For 11 crystals that contain iron, the density is not yet known. The crystal that reaches 7.407 g/cm³, within 0.200 g/cm³, is located by calculating the candidates successively with r2SCAN in VASP.

The candidates, together with their known mean atomic mass, are as follows:

| candidate | structure | mean atomic mass (u) |
|---|---|---|
| LaFeAsO | P4/nmm | 71.42 |
| La2TiFeO6 | Fm-3m | 47.75 |
| Fe2PO5 | I4_1/amd | 27.83 |
| FeSi2 | fluorite | 37.34 |
| MnFe3 | C2/m | 55.62 |
| Sc2FeRuO6 | R3 | 34.28 |
| AlFe2Co4Si | P4/nmm | 50.31 |
| FeCoNi | Pmm2 | 57.82 |
| MnFeNi3Pd3 | P-4m2 | 75.77 |
| FeCo | CsCl type | 57.39 |
| FeCo3Ni | R3m | 58.27 |

The selection is guided by a trend found earlier for crystals that contain iron: those with a higher mean atomic mass tend to have a higher density. For FeCo, the first candidate, the calculation yields 8.342 g/cm³. As the result exceeds the target, the next candidate should have a lower mean atomic mass. La2TiFeO6, with 47.75 u, gives 6.535 g/cm³. A straight line through the last two results places the target at a mean atomic mass of about 52.40 u. Of the remaining candidates, AlFe2Co4Si comes nearest (50.31 u), and it gives 7.502 g/cm³. This crystal is the one sought, and the search concludes after three runs.